**Adjusting the maximum atomic spin moment of CrB2 (P6/mmm) by biaxial strain in the (0001) plane**

At which biaxial strain in the (0001) plane does CrB2 (P6/mmm) attain a maximum atomic spin moment of 1.64 μB, within a tolerance of 0.03 μB? Calculations with BEEF-vdW in VASP are used to answer this. The set of admissible settings is restricted to -1.5, 0, +1.5 and +3 %.

Starting at 0 %, the value obtained is 1.31 μB.

As the value is too low and its dependence on the setting is not yet known, the next run is made at -1.5 %, with the result 1.11 μB.

A linear estimate based on the last two results places the target near +2.5 %. The run is made at the closest available setting, +3 %, and yields 1.65 μB.

The deviation from 1.64 μB is within the tolerance. The search is therefore complete after three runs.

For reference, all runs described above are summarised below in chronological order.

```
strain (%)  max. spin moment of an atom (μB)
0                                       1.31
-1.5                                    1.11
3                                       1.65
```